Finding the share of Ga replaced by In that gives AlGaAsP (R3m) the maximum zone-centre vibration frequency we want

The question here is simple: which share of Ga replaced by In gives AlGaAsP (R3m) a maximum zone-centre vibration frequency of 417.0 cm⁻¹, to within 0.4 cm⁻¹? We answer it step by step with PBEsol calculations in VASP. Only the following settings are available for the runs: 0, 33.3, 66.7 and 100 %.

The first run, at 100 %, gives 413.7 cm⁻¹. As the first run was made at an end of the range and fell short, there is just one direction left to explore. Trying 33.3 % gives 417.1 cm⁻¹. This is near enough to 417.0 cm⁻¹, so we stop after two runs.